I used r2SCAN in VASP to find which of 13 films that contain iron reaches a net spin moment per atom of 1.73 μB. The tolerance was 0.05 μB, and each run covered one candidate. The structures were not relaxed with the method used here. That step was done with PBEsol. I looked up the density of states near the Fermi level for each candidate in earlier calculations. The table below lists them.

| candidate | crystal structure | film | DOS within 0.2 eV of the Fermi level (states/eV per atom) |
|---|---|---|---|
| MnFe2(001) | Fmmm | 11.9 Å | 0.9 |
| MnFeNi(110) | Pmmm | 8.0 Å | 0.9 |
| FeNi4Pd2(100) | C2/m | 12.7 Å | 1.0 |
| Fe3Ni5Ru2(110) | – | 9 Å, Ru at the surface | 0.7 |
| Fe2As(001) | P4/nmm | 11.6 Å | 0.6 |
| Fe3NiB4(001) | – | 8 Å, Ni at the surface | 0.4 |
| FeNiB2(010) | P2_1/m | 6.0 Å | 0.5 |
| FeNi3(100) | Pmmn | 6.0 Å | 0.9 |
| FeBi2(101) | I4/mcm | 4.4 Å | 0.6 |
| BaFe2AsP(100) | I4mm | 3.8 Å | 0.4 |
| FeCoPt(100) | Imm2 | 3.9 Å | 1.0 |
| Fe2O3(0001) | R-3c | 8.8 Å | 0.6 |
| FeNi(110) | – | 9 Å, Fe at the surface | 0.7 |

Among films that contain iron, a higher density of states near the Fermi level mostly goes with a larger net spin moment per atom. That is what earlier results show. It guided my choice here. I started with FeNiB2(010), which gives 0.31 μB. The value is too low. Next came FeCoPt(100), with a higher density of states near the Fermi level of 1.0 states/eV per atom. That gives 1.89 μB. The result is above the target. I moved to a crystal with a lower density of states near the Fermi level, MnFe2(001) with 0.9 states/eV per atom. It comes out at 1.90 μB. MnFe2(001) took the result further from the target. That shows the density of states near the Fermi level is only a rough guide. Since the result exceeds the target, the next candidate should have a lower density of states near the Fermi level. This is FeNi(110) (0.7 states/eV per atom), which gives 1.76 μB. So this is the crystal that meets 1.73 μB.